Finding the biaxial strain in the (0001) plane at which Ga5InSbAs5 (P3m1) attains a chosen volume per atom

This section concerns the biaxial strain in the (0001) plane needed for the volume per atom of Ga5InSbAs5 (P3m1) to reach 25.20 Å³, within a tolerance of 0.10 Å³. I ran r2SCAN calculations in VASP at successive settings. Calculations can be carried out only at the following settings: -2.4, -1.2, 0, +1.2 and +2.4 %.

The first run, at 0 %, gave 24.74 Å³. The value obtained so far was too low. Since stretching a crystal usually gives it more volume, I chose +2.4 % as the next setting, which gave 25.71 Å³. A linear estimate from the last two runs places the target near +1.1 %. I therefore ran at +1.2 %, the closest setting available, and obtained 25.22 Å³. This lies within the tolerance around the target of 25.20 Å³, so I ended the search after three runs.